**Which of the crystals of three elements has the wanted Young's modulus?**

Here the question was which of 12 crystals of three elements reaches a Young's modulus of 102 GPa, to within 9 GPa. The candidates were done one after another with MACE-MPA-0 in MACE 0.3.16. Earlier calculations give the volume per atom for every candidate, listed here:

\begin{tabular}{lr}
\hline
candidate & volume per atom (Å³) \\
\hline
Na6GeSe (P-6m2) & 27.1 \\
MgHfO3 (P4/mbm) & 12.4 \\
Zr3VN4 (Cmmm) & 11.4 \\
WMo2O9 (P-3m1) & 14.3 \\
Ta2MoN3 (P3) & 11.1 \\
Ge3Sn2C (P3m1) & 22.7 \\
Fe3NiN (Pm-3m) & 10.5 \\
MgHgO2 (Amm2) & 13.4 \\
ZrGeO4 (P4/nbm) & 10.7 \\
Zn3Ni3Sn2 (Pmm2) & 14.9 \\
ScAsO4 (I4\_1/a) & 10.8 \\
Mn5CdS6 (C2/m) & 18.2 \\
\hline
\end{tabular}

The choice is guided by earlier results for crystals of three elements: in those, a larger volume per atom mostly came with a lower Young's modulus.

I started with ZrGeO4, which gives 192 GPa.

That is too high, so the next candidate should have a larger volume per atom: Zn3Ni3Sn2, with a volume per atom of 14.9 Å³. It gives 67 GPa.

A straight line through the last two results puts the target at a volume per atom of about 13.7 Å³. Of the crystals left, MgHgO2 comes nearest (13.4 Å³), and it gives 87 GPa.

The last two results, joined by a straight line, reach the target at a volume per atom near 12.3 Å³. MgHfO3 is the nearest remaining candidate, at 12.4 Å³, and comes out at 142 GPa.

So the search ends here with no hit. It is worth seeing how that conclusion is reached. The results and the guiding rule together say the wanted crystal should have a volume per atom between 12.4 Å³ and 13.4 Å³, and when I checked the candidates we had not run yet, none of them fell between those values. The closest result was MgHgO2's, at 87 GPa.